The search covers 9 crystals of space group Cc. The goal is a band gap within 0.10 eV of 1.75 eV, computed with LDA in GPAW for one candidate after another. Structure relaxation had been done beforehand with PBEsol. The table lists the known mean atomic mass of every candidate.

| candidate | mean atomic mass (u) |
|---|---|
| AlGaPbO4 | 52.6 |
| Ga2S3 | 47.1 |
| ZnP2O6 | 24.8 |
| MgAg2GeTeS3 | 67.1 |
| GaIn2N3 | 56.9 |
| GaAuS3 | 72.6 |
| In2S3 | 65.2 |
| AlGaInN3 | 42.3 |
| Al2S3 | 30.0 |

In earlier results on crystals of space group Cc, the band gap was mostly smaller for those with a higher mean atomic mass. This trend guides the choice. The search starts with MgAg2GeTeS3, which yields 0.61 eV. The last result is below the target, so GaIn2N3 follows, whose mean atomic mass of 56.9 u is lower. It yields 0.15 eV. Contrary to what its mean atomic mass suggests, the value for GaIn2N3 moved away from the target. Factors other than the mean atomic mass matter, and the search goes on. Since the value falls short of the target, we pick AlGaInN3, with a lower mean atomic mass of 42.3 u. Its result is 1.76 eV. The result meets the target, so this crystal ends the search.